To find a crystal with a maximum zone-centre phonon frequency without LO shift of 306.6 cm⁻¹ (tolerance 20.0 cm⁻¹) among 12 crystals of space group Immm, we calculated candidates individually with PET-OMat-S in UPET. Below, the candidates are listed together with their bulk modulus, taken from earlier calculations.

| candidate | bulk modulus (GPa) |
|---|---|
| CoPt2Si6 | 154.49 |
| HfNb2CN2 | 263.53 |
| Zr4NbN5 | 249.22 |
| Si3SnO8 | 231.18 |
| WB4 | 267.25 |
| TiIr2WO8 | 238.63 |
| Fe3Co | 163.09 |
| Hf4NbN5 | 260.74 |
| Co4NiSi10 | 164.10 |
| Fe2WB4 | 294.11 |
| Al6Co2Pt | 119.02 |
| Ti4NbN5 | 277.13 |

Among crystals of space group Immm, a higher bulk modulus has mostly gone with a higher maximum zone-centre phonon frequency without LO shift in earlier results. The search was guided by this relation.

For HfNb2CN2, the first candidate, the calculated maximum zone-centre phonon frequency without LO shift is 668.0 cm⁻¹. With the value above the target, we turned to Fe3Co, whose bulk modulus is lower at 163.09 GPa, giving 301.4 cm⁻¹. No other candidates were needed, because this crystal meets the target of 306.6 cm⁻¹ within the tolerance.